The question here is at which thickness of a film with (11-20) faces the density of states near the Fermi level of ZrHfCN (P3m1) reaches 0.496 states/eV per atom, within 0.007 states/eV per atom. Calculations with PBE in CP2K answer it. One thing to be aware of is that the setting cannot be varied freely. Runs are possible at 4.8, 6.4, 8 and 9.6 Å and at no other values.

The first run, at 4.8 Å, gives 0.583 states/eV per atom.
Starting at an extreme setting has a useful consequence here: the value was too high, so every remaining candidate lies on the same side. The next run used 6.4 Å and returned 0.514 states/eV per atom.
This is closer, but still short of the target. So I went on to 9.6 Å, which gives 0.434 states/eV per atom.
The target lies between the results at 6.4 Å and 9.6 Å, so the next run is at 8 Å, between the two. It gives 0.495 states/eV per atom.
This is close enough to the target of 0.496 states/eV per atom, and the search ends after four runs.